At which pressure does the density of Y2PF3 (Cmmm) come to 3.417 g/cm³, within 0.010 g/cm³? The question was answered with PBEsol calculations carried out in VASP 6.6.1. Runs are available at 0, 2, 4 and 6 GPa and at no other settings, which means the setting in question can only be one of these.

At 0 GPa, the first value obtained is 3.141 g/cm³. It is known that pressure raises the density. With the current value too low, this pointed the search toward 4 GPa, and the run there gave 3.330 g/cm³.

Drawing a straight line through the two most recent points puts the target at roughly 5.8 GPa, and the run at 6 GPa, the nearest available setting, yields 3.417 g/cm³. This satisfies the tolerance, and the search is complete.